Calculations with r2SCAN in VASP 6.6.1 are carried out on 15 crystals of 5 elements, one at a time, to find one with an effective hole mass of 0.286 mₑ, within 0.050 mₑ. The table below lists the previously calculated band gap for each of the candidates.

| candidate | structure | band gap (eV) |
|---|---|---|
| Cs2InAgCl2F4 | I4/mmm | 2.644 |
| KLaZrHfO6 | I-4 | 4.384 |
| ScAlGaInAs4 | Pm | 0.983 |
| CsAg2IBrCl | Amm2 | 2.657 |
| Al8In2SbAs4P5 | Cm | 1.084 |
| Cd3Pb9Te6SeS5 | Cm | 0.894 |
| WPb3BrClO5 | Cmcm | 2.794 |
| BaAg2GeSeS3 | Cm | 0.859 |
| TiGeSn2Se4S4 | C2 | 1.345 |
| AlGa2InSbAs3 | Cm | 0.400 |
| LaTiAlPbO6 | P4/nmm | 1.944 |
| Al2Ga2SbAs2P | Aem2 | 1.024 |
| Cs2AgAuBr2Cl4 | Fmmm | 0.611 |
| Al2Ga5InSb2P6 | Fmm2 | 1.009 |
| MgCdGePbO6 | R3 | 1.008 |

Earlier results for crystals of 5 elements show that those with a larger band gap mostly have a larger effective hole mass. This relation is used to guide the choice of candidates.

Starting with KLaZrHfO6, the result obtained is 1.331 mₑ. Being above the target, this result points to a crystal with a smaller band gap. LaTiAlPbO6, whose band gap is 1.944 eV, gives 0.978 mₑ. Since the result exceeds the target, the next candidate should have a smaller band gap. Cs2AgAuBr2Cl4, at 0.611 eV, is selected and yields 0.317 mₑ. The value agrees with the target of 0.286 mₑ within the tolerance, so this crystal is the one being looked for.